### Tuning the minimum direct gap of ScAlInN3 (P3m1) by strain along [0001] under uniaxial stress

This search looks for the strain along [0001] under uniaxial stress that brings the minimum direct gap of ScAlInN3 (P3m1) to 1.174 eV. A deviation of up to 0.010 eV is accepted. All runs use LDA in SIESTA 5.4.2. The geometries used here come from an earlier relaxation with r2SCAN. The set of possible settings was limited to -2.4, -1.2, 0, +1.2 and +2.4 %.

At 0 %, the calculation yields 1.126 eV. The value is too low. A single run cannot show the trend, so we also run at −2.4 %. That gives 1.204 eV. By a linear estimate, the target lies at roughly −1.5 %. The run is made at −1.2 %, the nearest available setting. It returns 1.170 eV. The result falls within the tolerance. In total, the search took three runs.

The following table repeats each run from the text above in sequence.

```
strain (%)  minimum direct gap (eV)
0                             1.126
−2.4                          1.204
−1.2                          1.170
```